For Cu2AuSn3 (Cm), which share of Sn replaced by Pb brings the lattice parameter a to 12.8469 Å, within 0.0040 Å? Each trial is a PBE calculation in the unnamed plane-wave code. The available settings are 0, 5.56, 8.33 and 16.67 %. There are no runs at any other setting.

First run, at 16.67 %: 12.9193 Å. We started at one end of the settings and landed too high. So the search continues on the only side left, with 5.56 %, giving 12.8700 Å.

A linear estimate from the last two runs gives about 0.4 %. The closest available setting is 0 %, and it gives 12.8489 Å. That is close enough to 12.8469 Å, within the tolerance, so the search ends after three runs.

For reference, the runs just described, in the order they were carried out:

| share replaced (%) | a (Å) |
|---|---|
| 16.67 | 12.9193 |
| 5.56 | 12.8700 |
| 0 | 12.8489 |